Search over biaxial strain in the (001) plane for a target density of NbMoC2 (Pmm2)

The biaxial strain in the (001) plane giving a density of 7.984 g/cm³ ± 0.008 g/cm³ for NbMoC2 (Pmm2) is sought. Runs are made with r2SCAN in GPAW. The available settings are limited to -0.5, 0, +0.5 and +1 %.

The search begins at 0 %, which gives 8.094 g/cm³. The value so far is too high. Since stretching a crystal usually lowers its density, the next setting was taken on the side this indicates: +0.5 %, which gave 8.040 g/cm³.

By a straight line through the two latest results, the target lies at about +1.02 %. The run at +1 %, nearest to it, gives 7.987 g/cm³. The result lies within the tolerance of the target, so the search was ended after three runs.